## Determination of the strain along [010] under uniaxial stress at which TaAlO4 (C2/m) reaches a specified band gap

The question addressed here is what strain along [010] under uniaxial stress gives TaAlO4 (C2/m) a band gap of 4.605 eV, within 0.004 eV. It is answered by a sequence of r2SCAN calculations in VASP. Calculations are available only at the following settings: -2.25, -1.5, -0.75 and 0 %.

Starting at -1.5 %, the value obtained is 4.659 eV. The value is too high, and one run alone does not indicate how the setting should change. A second calculation at -2.25 % yields 4.686 eV.

The straight line defined by the last two runs meets the target at approximately 0.00 %. The next run is therefore made at 0 %, the nearest available setting, giving 4.605 eV. This lies within the tolerance around the target of 4.605 eV, and the search ends after three runs.

The following table records every run discussed here, in the sequence of execution.

```
strain (%)	band gap (eV)
-1.5	4.659
-2.25	4.686
0	4.605
```